Biaxial strain in the (0001) plane as a control on the minimum direct gap of TiO2 (P3_121)

Our target is a minimum direct gap of 3.453 eV for TiO2 (P3_121), within 0.006 eV. We vary the biaxial strain in the (0001) plane and calculate each setting with vdW-DF-C09 in SIESTA 5.4.2. Before these calculations, we relax the crystal structures with PBEsol. The answer has to come from a fixed set of settings, because runs are possible only at -2, -1, 0, +1 and +2 %.

Our first setting is 0 %. It gives 3.502 eV. The result is above the target. To find the direction, we run at +2 % as well, and obtain 3.451 eV. This is within the tolerance, so the search stops here.